Calculations with vdW-DF2, performed in SIESTA, are used to locate the biaxial strain in the (001) plane at which Mg3Zn4CdO8 (Pm) has a minimum direct gap of 1.64 eV, within 0.01 eV. Relaxation of the crystal structures preceded these calculations and was carried out with r2SCAN. Calculations are available only at the following settings: -1.2, 0, +1.2 and +2.4 %.

Starting at 0 % gives a value of 1.71 eV. The value exceeds the target. Since one point alone gives no direction, a further run follows at +1.2 %, yielding 1.64 eV. This meets the target within the tolerance, and two runs were needed in all.